Finding a wanted density of states near the Fermi level among crystals that contain bismuth

In this section I look among 12 crystals that contain bismuth for one whose density of states near the Fermi level is 0.35 states/eV per atom, to within 0.02 states/eV per atom. Each candidate was calculated in turn with MS2, using VASP. Before these calculations, I relaxed the structures with a different method, PBE. The following table shows the mean atomic mass for each candidate, known in advance.

```
candidate    structure  mean atomic mass (u)
Sc2TaBiN4        P-6m2                 66.98
Sr2NbBiO6       P4/mmm                 57.31
PdPtBiSb          P3m1                158.06
Ni3Cu2AgBi2       Pmm2                103.63
Si2Bi2O         I4/mmm                 98.03
GaInBi2         P4/mmm                150.63
Ba3La2Bi3        P-4m2                164.59
AuBiTe2           P3m1                165.29
NbSn2BiO6       P4/mmm                 63.53
PdBi2           I4/mmm                174.79
Ca2NbBiO6       P4/mmm                 47.80
Hf6CoBi2         P-62m                171.98
```

Earlier results for crystals that contain bismuth show that those with a higher mean atomic mass mostly have a higher density of states near the Fermi level. I use this to guide the choice of the next candidate.

For Hf6CoBi2, the first candidate, I obtain 0.63 states/eV per atom.

Since the value exceeds the target, the next candidate should have a lower mean atomic mass. I chose Ni3Cu2AgBi2 (103.63 u) and obtained 0.61 states/eV per atom.

The result is above the target. Moving to a lower mean atomic mass, I took Sr2NbBiO6, at 57.31 u, which gives 0.14 states/eV per atom.

The straight line through the previous two points meets the target at a mean atomic mass near 78.01 u. I chose Sc2TaBiN4, at 66.98 u, as the nearest remaining candidate and found 0.27 states/eV per atom.

Too low. The next choice is therefore Si2Bi2O, with a higher mean atomic mass of 98.03 u. Its result is 0.35 states/eV per atom.

That matches the target of 0.35 states/eV per atom, and the search among the crystals is complete.